For HfTi3NbN5 (Imm2), the share of Ti replaced by Zr is varied until the mean nearest-neighbour distance equals 2.13 Å within 0.01 Å. Each run uses PBEsol in Quantum ESPRESSO 7.5. The settings at which a run can be performed are 0, 33.3, 66.7 and 100 %, and no intermediate values are available.

Run 1 is made at 66.7 %. Result: 2.19 Å. The value is too high. With a single run the direction is unknown, so a second run follows at 0 %, giving 2.13 Å. The value is within the tolerance. The search ends.